### Finding the biaxial strain in the (111) plane that gives AlAs (zinc blende) the in-plane stress we want

To find the biaxial strain in the (111) plane at which the in-plane stress of AlAs (zinc blende) comes to 1.71 GPa (within 0.30 GPa), I did a series of PBEsol calculations with the unnamed code. Only -2, -1, +1 and +2 % are available as settings for these runs.

At +2 %, the first result was 2.97 GPa. With the current value too high, and given that more stretching needs more tensile stress, the sensible next step was -1 %. It produced -1.63 GPa.

From a linear estimate through the last two runs, the target should be at about +1.2 %. At +1 %, the nearest available setting, the result was 1.53 GPa. With that, the target of 1.71 GPa is met within the tolerance, and the search is done.